Which of the crystals that contain tantalum reaches the target density

Which of 15 crystals that contain tantalum reaches a density of 8.2 g/cm³ within 0.4 g/cm³? We answer this by calculating each candidate in turn with SCAN+rVV10 in VASP 6.6.1.

We start from the mean atomic mass, which the table gives for each candidate.

| candidate | structure | mean atomic mass (u) |
|---|---|---|
| TaPb2BiO6 | Pmm2 | 90.03 |
| LaTaSn2O6 | Fm-3m | 65.33 |
| TaSi3Ge3C | P3m1 | 61.89 |
| Ta3Nb | Fm-3m | 158.94 |
| Ta2O5 | Cmmm | 63.13 |
| TiTa3Si8 | C222 | 67.95 |
| TiTaPb2O6 | P4/mmm | 73.92 |
| Zr3TaC4 | Cmmm | 62.83 |
| Ti3TaSi8 | C222 | 45.77 |
| LiTaSe3 | R3c | 84.96 |
| TaSi2 | P6_422 | 79.04 |
| TaO2 | P4_2/mnm | 70.98 |
| ScTaSn2O6 | Fm-3m | 55.93 |
| TaW5Mo2 | I4/mmm | 161.51 |
| KTaO3 | cubic perovskite | 53.61 |

Earlier results for crystals that contain tantalum show that those with a higher mean atomic mass mostly have a higher density. This guides the choice of candidates.

For Ti3TaSi8, the first candidate, we obtain a density of 5.4 g/cm³. The result falls short of the target. We therefore pick TiTaPb2O6, whose mean atomic mass is higher at 73.92 u, and obtain 9.7 g/cm³. A linear estimate from the last two results suggests a mean atomic mass of about 64.10 u. Among those left, Ta2O5 is closest with 63.13 u. Its result is 7.7 g/cm³. From a linear estimate, the target lies at a mean atomic mass of about 65.83 u. Among the candidates left, LaTaSn2O6 is closest with 65.33 u, giving 6.9 g/cm³. With LaTaSn2O6, the value moves away from the target despite the rule of thumb. The mean atomic mass is thus not the only factor, and we go on. Since the value lies below the target, we choose a higher mean atomic mass and calculate TaO2 (70.98 u), which gives 10.1 g/cm³. The result exceeds the target. We therefore pick TiTa3Si8, whose mean atomic mass is lower at 67.95 u, and obtain 8.0 g/cm³. This crystal is the one the search looks for, so it ends here.